At which share of As replaced by Sb does the formation energy of GaIn3As3P (Pmm2) come to -0.20 eV/atom? We accept results within 0.01 eV/atom. The calculations use PET-OMAD-S in UPET. The runs are limited to 0, 33.3, 66.7 and 100 %.

At 66.7 %, the first run gives -0.12 eV/atom. This is above the target. We cannot yet tell which way to move. A second run at 0 % gives -0.22 eV/atom. The target falls between the runs at 0 % and 66.7 %. The next run is at 33.3 %, in between. It gives -0.17 eV/atom. The settings 0 % and 33.3 % are neighbours. The target of -0.20 eV/atom lies between their results. Neither result is within the tolerance. The closest one is 0 %, with -0.22 eV/atom. A straight line between the two results reaches the target at about 13 %.